At what biaxial strain in the (001) plane does SnO2 (I4_1/amd) arrive at a density of 5.935 g/cm³, give or take 0.010 g/cm³? The search below answers this with PET-OMat-S calculations in UPET 0.3.1. Because runs can only be performed at -1.2, 0, +1.2 and +2.4 %, the question comes down to choosing among these settings.

The first run, at 0 %, gives 5.874 g/cm³. So far the result is too low. Physics offers a guide here: stretching a crystal usually lowers its density. Following that hint, the next run uses -1.2 % and yields 5.933 g/cm³. With 5.933 g/cm³ at -1.2 %, the target is met, and the search ends after two runs.